At which biaxial strain in the (001) plane does the strain normal to the plane of Pt3IrSi4 (Pm) reach -1.27 %, within 0.30 %? This is determined here through MACE-MPA-0 calculations in MACE. The runs were restricted to -3, -1.5, +1.5 and +3 %, and no other settings can be evaluated.

A first calculation is made at -3 %, with the result 3.09 %. At this stage the result is too high. It is known that a crystal that is stretched in a plane usually gets thinner across it. The search therefore moves to -1.5 %, where the value is 1.51 %. The straight line through the previous two results meets the target at about +1.1 %. Taking the nearest available setting, +1.5 %, the value obtained is -1.46 %. At +1.5 %, the result of -1.46 % lies within the tolerance, and the search ends after three runs.